The longitudinal speed of sound of 11 crystals that contain aluminium is calculated one candidate after another with PBEsol in the unnamed plane-wave code, until one is within 0.100 km/s of 4.987 km/s. From earlier calculations, the volume per atom of each candidate is known. The values are given in the following table.

| candidate | structure | volume per atom (Å³) |
|---|---|---|
| ScAlO3 | Cm | 10.7 |
| Li2TiAl | Heusler | 14.5 |
| AlGaInAsP2 | Cm | 22.7 |
| Al2InFe3Co6 | Immm | 11.7 |
| ZrHf2AlN | Cmc2_1 | 16.6 |
| Al4CdAs4Te | R3m | 24.7 |
| Mg3Al | Cu3Au type | 20.7 |
| AlGaInN3 | P6_3mc | 12.4 |
| TiAlRhRu | P4mm | 13.7 |
| ThLuAl6 | P-6m2 | 19.7 |
| ScAl2InO6 | R3 | 10.0 |

For crystals that contain aluminium, earlier results indicate that the longitudinal speed of sound is mostly lower when the volume per atom is larger. This rule guided the next choice.

Mg3Al is calculated first. Its longitudinal speed of sound is 6.277 km/s. The value is above the target, and Al4CdAs4Te, with a larger volume per atom of 24.7 Å³, is tried next. It gives 4.932 km/s. This is the crystal being searched for, and the search ends after two runs.